Finding a chosen electron affinity among films with (100) faces that contain arsenic

The aim is to find, among 9 films with (100) faces that contain arsenic, a crystal whose electron affinity is 3.419 eV, to within 0.050 eV. Candidates are calculated one after the other using PBE0@PBE in GPAW. The crystal structures were relaxed with PBEsol before these calculations. The band gap of each candidate comes from earlier calculations and is collected in the following table.

\begin{tabular}{lrrr}
\hline
candidate & crystal structure & film & band gap (eV) \\
\hline
Al3In2As5(100) & Imm2 & 8.3 Å & 2.4 \\
Ga3SbAs2(100) & Imm2 & 6.2 Å & 1.4 \\
RbAsC2N2(100) & – & 9 Å, As at the surface & 3.9 \\
AlIn4As3P2(100) & C2 & 18.7 Å & 2.1 \\
GaIn2AsP2(100) & Imm2 & 8.2 Å & 2.5 \\
Si2Ge2AsN3O2(100) & – & 10 Å, As at the surface & 3.1 \\
Al2InAsP2(100) & Imm2 & 6.0 Å & 1.8 \\
Ga3In2As5(100) & C2 & 18.5 Å & 2.0 \\
Ga5SbAs4(100) & Imm2 & 8.2 Å & 2.1 \\
\hline
\end{tabular}

Among films with (100) faces that contain arsenic, a larger band gap has mostly gone with a smaller electron affinity in earlier results. That is a useful guide for picking the next candidate. The search starts with AlIn4As3P2(100), which gives 2.894 eV. The value falls short, so the search turns to Al2InAsP2(100), whose band gap is smaller at 1.8 eV. Its result is 4.385 eV. The last two results, joined by a straight line, suggest a band gap of about 2.0 eV. Next is therefore Ga3In2As5(100), at 2.0 eV, the nearest remaining candidate, giving 3.396 eV. This is the crystal that was being looked for, so the search ends here.